I search 11 films that contain tin for an electron affinity of 4.27 eV, within 0.04 eV. Each candidate gets its own r2SCAN calculation in the unnamed code. We already have the mean nearest-neighbour distance for every candidate from earlier calculations. They are:

```
candidate           crystal structure    film  mean nearest-neighbour distance (Å)
Zn2GeSnAs4(100)                   I-4   5.7 Å                                 2.43
SnPbTeS(11-20)                    R3m  11.0 Å                                 2.74
Si3GeSnC3(11-20)                 P3m1   8.3 Å                                 1.94
SnPb3O6(11-20)                    R-3  11.9 Å                                 2.11
SnSiO4(010)                      Cmmm  16.3 Å                                 1.84
Si3Ge3Sn2C2(11-20)                R3m   3.7 Å                                 2.09
Si3Ge2SnC2(11-20)                P3m1   7.2 Å                                 2.07
Ge2SnTe2S(010)                     Cm   8.4 Å                                 2.59
GeSnSeS(11-20)                    R3m   8.0 Å                                 2.55
WSnO4(110)                     I4_1md   9.5 Å                                 1.86
Ba2Sn3O8(110)                    C2/m  11.4 Å                                 2.12
```

Among films that contain tin, a larger mean nearest-neighbour distance mostly goes with a smaller electron affinity, according to earlier results. That guides which candidate I try.

First comes Ba2Sn3O8(110). Its electron affinity is 2.54 eV. That is too low, so I take a crystal with a smaller mean nearest-neighbour distance next: SnSiO4(010), whose mean nearest-neighbour distance is 1.84 Å. It gives 5.20 eV. A straight line through the last two results puts the target at a mean nearest-neighbour distance of about 1.94 Å. Of the crystals left, Si3GeSnC3(11-20) comes nearest (1.94 Å), and it gives 4.26 eV. It falls within the tolerance, so this crystal is the one, found after three runs.